# Searching crystals of space group P-3m1 for a set density

Which of 9 crystals of space group P-3m1 had a density of 4.44 g/cm³, within 0.20 g/cm³? We calculated one candidate after another with PBE in the unnamed plane-wave code. The mean atomic mass was already known for each candidate and is listed below.

| candidate | mean atomic mass (u) |
|---|---|
| TlHg3S2 | 145.0 |
| Te | 127.6 |
| Zn2Ga2O3 | 45.5 |
| Ga2F3 | 39.3 |
| Ge3F2 | 51.2 |
| AlCu5 | 57.5 |
| TiH5 | 8.8 |
| PtIr4 | 192.8 |
| AlHgSe2 | 96.4 |

Among crystals of space group P-3m1, earlier results had shown that the density was mostly higher where the mean atomic mass was higher. We used this to pick candidates.

1. For the first candidate, AlCu5, the density came out as 7.61 g/cm³.
2. This was too high, so the next candidate had a lower mean atomic mass: Ga2F3, at 39.3 u. It gave 4.47 g/cm³.

It met the target of 4.44 g/cm³, so no further crystals were examined.